This memo sets out a search for the biaxial strain in the (0001) plane giving Li2ZnCdP2 (R3m) a band gap of 1.085 eV within 0.002 eV, using PBE calculations in GPAW. Before these calculations, all structures had been relaxed using PBEsol. The settings that can be calculated are -2, -1, 0, +1 and +2 %. Values in between cannot be run.

At 0 % the result is 1.051 eV.

The result falls short of the target, but one run cannot show the trend. A second run at +1 % gives 1.008 eV.

The last two runs, joined by a straight line, point to about -0.8 %. The run at -1 %, the nearest available, gives 1.079 eV.

Moving the right way, but not far enough: the search continued to -2 %, giving 1.084 eV.

The result is within tolerance of the target of 1.085 eV, and the search closes here.